Question: which shear strain between [001] and [010] gives Si3GeC4 (Cm) a band gap of 2.13 eV, within 0.02 eV? It is answered by runs with PBEsol in Quantum ESPRESSO 7.5. Results can be obtained for 0, +1.5, +3 and +4.5 %, and for no other settings.

At +4.5 %, the first run gives 1.80 eV.

Result of the first run: too low, at an extreme setting. That leaves the settings on one side only. Next: +1.5 %, which gives 2.10 eV.

Not far enough yet, so the search continues past the last setting to 0 %, with 2.14 eV.

That result is close enough to the target of 2.13 eV, and the search stops after three runs.